Adjusting strain along [110] under uniaxial stress to reach a target density for Mn3Co3Pt2 (P4mm)

Calculations with PBE in the unnamed plane-wave code are used to find the strain along [110] under uniaxial stress that gives Mn3Co3Pt2 (P4mm) a density of 11.498 g/cm³, with a tolerance of 0.010 g/cm³. Runs are available at -2.4, -1.2, 0, +1.2 and +2.4 % and at no intermediate or further settings.

The first run, at 0 %, gives 11.366 g/cm³.

So far the result is too low. From physics, stretching a crystal usually lowers its density. Accordingly, −1.2 % was run next, and it gave 11.426 g/cm³.

A linear estimate based on the last two runs gives −2.6 %. This is rounded to the nearest available setting, −2.4 %, which gives 11.493 g/cm³.

The result is within the tolerance, which ends the search. In total, three runs were needed.